This section looks for the pressure at which ZrHfMo4 (F-43m) has a density of 10.29 g/cm³. A deviation of 0.03 g/cm³ is allowed. The calculations use r2SCAN+D3(BJ)-ATM+SOC in the unnamed code. Runs are possible only at the following settings: 0, 5, 10 and 15 GPa.

The search begins at 0 GPa. Here the result is 10.08 g/cm³. So far the result is too low. Since pressure raises the density, the next setting should be 10 GPa. The run with 10 GPa gives 10.54 g/cm³. A straight line through the last two runs reaches the target at about 4.6 GPa. The nearest available setting is 5 GPa. It gives 10.31 g/cm³. The target of 10.29 g/cm³ is met within the tolerance. The search took three runs.